Goal: among 8 crystals that contain rhodium, find one whose density is 6.153 g/cm³ within 0.300 g/cm³. Method: PBE calculations in SIESTA 5.4.2, one candidate after another. The following table shows each candidate with its known mean atomic mass.

```
candidate	structure	mean atomic mass (u)
PdRh	P4/mmm	104.7
RhRu3	P-6m2	101.5
RhMo2	fluorite	98.3
TaCoRhRu	Pmmm	111.0
AlRh	WC type	64.9
Sr2RhO4	I4/mmm	48.9
Cs4AuRhC4	P-3m1	88.0
TaRh3	Cu3Au type	122.4
```

The choice is guided by earlier results for crystals that contain rhodium. In these, the crystals with a higher mean atomic mass mostly also have a higher density.

The first calculation is for RhMo2 and gives 9.114 g/cm³.

The result is above the target. The next choice is a crystal with a lower mean atomic mass: AlRh, at 64.9 u. It gives 7.503 g/cm³.

Too high. Following the rule of thumb, we pick Sr2RhO4, with a lower mean atomic mass of 48.9 u. The result is 5.752 g/cm³.

No crystal was found. To see why the search stops, compare two facts. First, the results so far and the search rule require a mean atomic mass between 48.9 u and 64.9 u. Second, none of the candidates not yet tried lies in that range. The result nearest to the range was 5.752 g/cm³, for Sr2RhO4.